Out of 10 crystals that contain antimony, the goal is one with a volume per atom of 13.8 Å³, within 0.7 Å³. Candidates are calculated one after another with PBEsol in VASP. The table below gives the known mean atomic mass of each candidate.

| candidate | structure | mean atomic mass (u) |
|---|---|---|
| AlGa2In3Sb6 | Cm | 103.5 |
| SbAs3Te5Se | Cm | 106.3 |
| Ni8Cu2Ag2SnSb3 | I4/mmm | 81.0 |
| GaIn4Sb2P3 | Cm | 86.5 |
| In4Sb2AsP | R3m | 101.1 |
| Bi2SbSe3 | P-3m1 | 129.4 |
| In4Sb2PN | Pmm2 | 93.5 |
| ScTaSbP | P-6m2 | 94.7 |
| Fe2SbO5 | I4_1/amd | 39.2 |
| GaIn3SbP3 | Amm2 | 78.6 |

What helps in picking candidates is that, for crystals that contain antimony, earlier results mostly pair a higher mean atomic mass with a larger volume per atom. The first candidate is GaIn4Sb2P3, and its volume per atom comes out at 27.6 Å³. The result is above the target, so I moved to a crystal with a lower mean atomic mass, namely Fe2SbO5 (39.2 u). That gives 13.4 Å³. So this crystal is the one, found after two runs.